This section follows a search through 12 crystals with the Heusler structure for a density of 7.234 g/cm³, with a tolerance of 0.300 g/cm³, where each candidate was calculated in turn with LDA in VASP 6.6.1. Each candidate's mean atomic mass, available before the search, appears in the table below.

```
candidate,mean atomic mass (u)
Mg2CdAg,67.22
NiAg2Sn,98.29
TiAlW2,110.63
AuHgPd2,152.60
VAlFe2,47.40
TiAlNi2,48.06
TiVRu2,75.24
Li2AgSn,60.12
Ni2AuSn,108.27
LiGa2Ir,84.65
Al2CoRu,53.49
TiCo2Bi,93.68
```

Among crystals with the Heusler structure, a higher mean atomic mass has mostly gone along with a higher density in earlier results, which served as a guide in this search. The first calculation, for TiAlNi2, gives a density of 6.633 g/cm³. The value is too low, which points to a crystal with a higher mean atomic mass, and Al2CoRu, whose mean atomic mass is 53.49 u, yields 7.393 g/cm³. This is the crystal that was sought, and the search ends here.